**Finding the share of Co replaced by Ni that gives ZrCo6Si6 (P6/mmm) a target formation energy**

Here we search for the share of Co replaced by Ni that brings the formation energy of ZrCo6Si6 (P6/mmm) to -0.6662 eV/atom within 0.0020 eV/atom, using PBEsol in GPAW 26.7.0. We can only run the calculation at the following settings: 0, 16.7, 50, 83.3 and 100 %.

At 100 %, the starting point, the result is -0.6568 eV/atom. With the first run at one end of the range giving too high a value, the search can only continue toward the other end. The next step is 50 %, which yields -0.6599 eV/atom. The direction was right, the step too short. At 16.7 %, further on, the result is -0.6714 eV/atom. The settings 16.7 % and 50 % are neighbours, and -0.6662 eV/atom lies between their results. Since neither is close enough, we report 16.7 % as the nearest, with -0.6714 eV/atom. A straight line between the two results would give -0.6662 eV/atom at about 32 %.